At which pressure does the density of Al2In2Sb3As (Imm2) reach 6.089 g/cm³, within 0.020 g/cm³? To answer this, we ran PET-OMat-S calculations in UPET. Keep in mind that results exist only at 0, 0.5, 1 and 2 GPa.

We start at 0.5 GPa, which gives 5.833 g/cm³.

So far the result is too low. We know that pressure raises the density, so the search moves to 1 GPa. That run gives 5.888 g/cm³.

Still short of the target, though moving the right way. Going on to 2 GPa gives 6.096 g/cm³.

Done: 2 GPa gives 6.096 g/cm³, which meets the target of 6.089 g/cm³. In all, the search needed three runs.

All runs mentioned so far are collected below, in the order they were carried out.

```json
[
  {"pressure (GPa)": 0.5, "density (g/cm³)": 5.833},
  {"pressure (GPa)": 1, "density (g/cm³)": 5.888},
  {"pressure (GPa)": 2, "density (g/cm³)": 6.096}
]
```